I want to know at what biaxial strain in its plane the mean nearest-neighbour distance of ZrSnS4 (single layer) comes to 2.5501 Å, within 0.0006 Å, and I determine this from PBEsol calculations run in Quantum ESPRESSO 7.5. I can run the calculation at -0.5, 0, +0.5 and +1 % and at no other setting.

A first calculation at 0 % yields 2.5459 Å.

The value so far is too low. Since stretching a crystal usually moves its atoms apart, I moved to +1 %, which gave 2.5537 Å.

A straight line through the last two runs reaches the target at about +0.54 %. The nearest available setting is +0.5 %, which gives 2.5499 Å.

That is within tolerance, so I stopped there.